Question: which of 9 crystals of space group P-4m2 has a minimum direct gap of 0.5 eV, within 0.1 eV? We calculate the minimum direct gap with WC in Quantum ESPRESSO 7.5, one candidate at a time. For every candidate, the mean nearest-neighbour distance is available from earlier calculations. They are listed below.

```
candidate	mean nearest-neighbour distance (Å)
GaAlSb2	2.6530
NbAlO4	1.9029
ZrHfSe4	2.6668
GaAlP2	2.3621
ZrHfO4	2.0739
LuNbO4	2.0502
InAlSb2	2.7124
Cd2TeSe	2.6974
ZrHfS4	2.5309
```

For crystals of space group P-4m2, earlier results point one way: a larger mean nearest-neighbour distance mostly comes with a smaller minimum direct gap. The choice of candidate follows this.

1. The first crystal calculated is ZrHfSe4. Result: 0.3 eV.
2. Since that is too low, we pick a crystal with a smaller mean nearest-neighbour distance, namely ZrHfS4 at 2.5309 Å. It gives 0.8 eV.
3. A straight line through the last two results puts the target at a mean nearest-neighbour distance of about 2.6124 Å. Of the candidates left, GaAlSb2 comes nearest, at 2.6530 Å, and gives 0.5 eV.

That matches the target of 0.5 eV, so this crystal is the one, found after three runs.